The task is to locate the biaxial strain in the (001) plane at which Ir (fcc) reaches a volume per atom of 14.501 Å³, with a tolerance of 0.050 Å³. Calculations were done with PBEsol in VASP 6.6.1. Only the following settings can be checked: -3, -1.5, 0, +1.5 and +3 %.

Run 1 was made at +1.5 % and gave 14.340 Å³. The value so far is too low. Since stretching a crystal usually gives it more volume, the next run moves to +3 %, which gives 14.591 Å³. For the neighbouring settings +1.5 % and +3 %, the results sit on either side of 14.501 Å³, but neither lies within tolerance. The search closes here without a match. Nearest is +3 % at 14.591 Å³, and linear interpolation suggests about +2.5 %.